# ScS (rock salt): the share of S replaced by N required for a given density

What share of S replaced by N brings the density of ScS (rock salt) to 4.12 g/cm³, within 0.06 g/cm³? This was settled by calculations with PBE, using VASP 6.6.1. Calculations are restricted to the settings 0, 33.3, 66.7 and 100 %, and no others can be run.

First, a run at 66.7 % was made, giving 3.97 g/cm³. Too low a value was obtained, and one run does not show which way to go. A second run at 33.3 % gave 3.76 g/cm³.

The last two runs, joined by a straight line, reach the target at about 91 %. The run at 100 %, the nearest available setting, gave 4.25 g/cm³. The target of 4.12 g/cm³ could not be met within the tolerance. It falls between the results for 66.7 % and 100 %, two neighbouring settings, and of these 100 % is closer, with 4.25 g/cm³. Interpolating linearly between the two results places the target at about 85 %.